At which pressure does the density of CdPbS2 (P3m1) come to 5.314 g/cm³, within 0.010 g/cm³? This question is addressed by PBE calculations performed with CP2K. The settings considered here are limited to 0, 0.5, 1, 1.5 and 2 GPa.

The first calculation, at 0 GPa, gives 5.122 g/cm³. The present value is too low. Because pressure raises the density, the appropriate next setting is 0.5 GPa, and this yields 5.189 g/cm³. From a linear estimate through the last two points, the target should lie at roughly 1.43 GPa. At 1.5 GPa, the closest available setting, we obtain 5.314 g/cm³. As this matches 5.314 g/cm³ within the tolerance, the procedure is complete after three runs.